In this example, runs with PBEsol in VASP 6.6.1 are made at different settings of pressure until the mean nearest-neighbour distance of TiNiSi (half-Heusler) lies within 0.0040 Å of 2.3364 Å. Runs can be carried out at 0, 5, 10 and 15 GPa, and at no other setting.

We begin at 5 GPa, which yields 2.3663 Å. Result so far: too high. Physical basis for the next step: pressure usually brings the atoms closer together. Next setting: 15 GPa, giving 2.3294 Å. With the target enclosed by the runs at 5 GPa and 15 GPa, we run at 10 GPa, which lies between them, and obtain 2.3469 Å. Neither 10 GPa nor 15 GPa gives a result within the tolerance, although these neighbouring settings bracket the target of 2.3364 Å. Of the two, 15 GPa is closer, with 2.3294 Å. Interpolating linearly between them gives about 13.0 GPa for the target.